# The Fermi velocity of crystals of space group I4/mmm: finding a match to a target

With WC in SIESTA, the Fermi velocity of 8 crystals of space group I4/mmm is calculated in turn to find one within 0.400 ×10⁵ m/s of 3.661 ×10⁵ m/s. These calculations use structures previously relaxed with PBEsol. For all candidates the mean atomic mass is known beforehand:

```json
[
  {"candidate": "Al3Cu", "mean atomic mass (u)": 36.1},
  {"candidate": "MnGaNi2", "mean atomic mass (u)": 60.5},
  {"candidate": "ZrTa2", "mean atomic mass (u)": 151.0},
  {"candidate": "Al3Ni", "mean atomic mass (u)": 34.9},
  {"candidate": "Al3Ag", "mean atomic mass (u)": 47.2},
  {"candidate": "CoNi3", "mean atomic mass (u)": 58.8},
  {"candidate": "FeNi2", "mean atomic mass (u)": 57.7},
  {"candidate": "TiAl3", "mean atomic mass (u)": 32.2}
]
```

Among crystals of space group I4/mmm, a higher mean atomic mass mostly goes with lower values of Fermi velocity, according to earlier results. The search uses this.

First comes CoNi3, which gives 2.595 ×10⁵ m/s. Too low. Moving to a lower mean atomic mass, the next candidate is FeNi2 (57.7 u), which yields 3.828 ×10⁵ m/s. This crystal is the one looked for, found after two runs.